We search 13 crystals that contain aluminium for a density of 12.464 g/cm³, within 0.400 g/cm³. Each candidate is calculated in turn with PBEsol in VASP 6.6.1.

The table below gives the known mean atomic mass for each candidate.

| candidate | mean atomic mass (u) |
|---|---|
| ScAlGaInSe6 (R3) | 73.0 |
| BaAlGaO3F2 (P-62c) | 40.0 |
| Al5Cu (Pmmn) | 33.1 |
| AlCu2Se2 (I4/mmm) | 62.4 |
| Al8Cu3Ir (C2) | 49.9 |
| AlPd2Ir2As (P4mm) | 116.5 |
| Al5Ni4Pt (P4/mmm) | 56.5 |
| Hf4AlN3 (P6_3/mmc) | 97.9 |
| Al2InBP4 (Pmm2) | 37.9 |
| Al3InB2N6 (P1) | 25.1 |
| Al4B4SbAsP6 (Imm2) | 33.4 |
| AlNiCuRh (Pmm2) | 63.0 |
| AlNi2Cu3AgSn (Pmm2) | 70.2 |

The choice is guided by earlier results for crystals that contain aluminium. In these, the density is mostly higher where the mean atomic mass is higher.

1. The search begins with Al8Cu3Ir. The calculated density is 5.608 g/cm³.
2. To bring the value up, a crystal with a higher mean atomic mass is chosen. This is AlPd2Ir2As (116.5 u), which gives 12.595 g/cm³.

This meets the target. AlPd2Ir2As gives 12.595 g/cm³. The search took two runs.